For SiGeSn2 (Pmm2), the biaxial strain in the (100) plane giving a volume per atom of 27.425 Å³, to within 0.030 Å³, was sought through a series of calculations with GFN1-xTB in tblite 0.8.0. Calculations could be carried out only at -0.75, 0, +0.75 and +1.5 %.

The first run, at +1.5 %, gave 27.984 Å³. It was known that stretching a crystal usually gives it more volume. As the value was too high, 0 % was chosen next, and it gave 27.627 Å³. A straight line through the last two runs reached the target at about −0.85 %. The nearest available setting, −0.75 %, gave 27.435 Å³. This met the tolerance, and the search stopped after three runs.

All runs were recorded in the table below, in the order in which they were carried out.

\begin{tabular}{lr}
\hline
strain (\%) & volume per atom (Å³) \\
\hline
1.5 & 27.984 \\
0 & 27.627 \\
-0.75 & 27.435 \\
\hline
\end{tabular}